## Search among crystals that contain sulfur for a specified effective hole mass

To find which of 10 crystals that contain sulfur reaches an effective hole mass of 0.15 mₑ (within 0.03 mₑ), candidates were run one by one with PW91 in VASP. Before these calculations, all structures were relaxed using PBEsol. Below are the candidates with their band gap, obtained in earlier calculations.

```
candidate,structure,band gap (eV)
Au8SO3,P-42m,0.456
LiGaS2,P-3m1,1.446
Al2CS,R3m,0.875
Zn6Cd2SeS7,P3m1,1.398
SrHf2PbS6,Amm2,1.009
Cd10Te8SeS,Pm,0.405
Zn2AlCuS4,I-42m,1.799
In2Au2S3O3,C2,0.432
ScZn2CuS4,I-42m,1.610
Pb8Te4SeS3,R-3m,0.458
```

Guided by earlier results for crystals that contain sulfur, where a larger band gap mostly came with a larger effective hole mass, the search picks candidates accordingly.

A first calculation for Zn2AlCuS4 returns 0.59 mₑ. Next, Al2CS, picked for its smaller band gap of 0.875 eV because the last value was too high. It returns 0.49 mₑ. Too high. Moving to a smaller band gap, the next candidate is Cd10Te8SeS (0.405 eV), which gives 0.15 mₑ. That matches the target of 0.15 mₑ, and the search ends after three runs.